### Searching among crystals that contain magnesium for a crystal with a chosen elastic constant C13

Target for this search: an elastic constant C13 of 39.1 GPa, within 2.0 GPa, among 14 crystals that contain magnesium. Candidates are calculated in turn with MACE-MPA-0 in MACE 0.3.16. Listed here is formation energy for the candidates, as found in earlier calculations.

| candidate | structure | formation energy (eV/atom) |
|---|---|---|
| Mg2ZnCdO4 | R-3m | -2.0314 |
| MgFeTe2 | P-4m2 | -0.2735 |
| MgHgO2 | P3m1 | -1.4935 |
| Mg4Ta2S9 | P-3c1 | -1.1146 |
| Mg5HgO6 | P4/mmm | -2.3031 |
| Mg2TaPt3 | P4/mmm | -0.7983 |
| Mg2Ga3InO8 | R-3m | -2.1991 |
| Li7Mg | P-6m2 | -0.0143 |
| MgAl | R-3m | 0.0302 |
| Mg2HfSiO6 | R3 | -3.0461 |
| LaMgNO | P4/mmm | -1.7952 |
| Mg2TiSiO6 | R3 | -2.9094 |
| Mg2BeSeS2 | P3m1 | -1.0946 |
| Mg2ZnHgS4 | I-42m | -0.9415 |

For crystals that contain magnesium, earlier results indicate that elastic constant C13 mostly falls where formation energy is higher. The search uses this to pick candidates.

1. The first candidate is Mg2TaPt3, with an elastic constant C13 of 118.0 GPa.
2. Too high. Next is MgAl, whose formation energy of 0.0302 eV/atom is higher, with a result of 37.8 GPa.

With this result the crystal that was looked for has been found.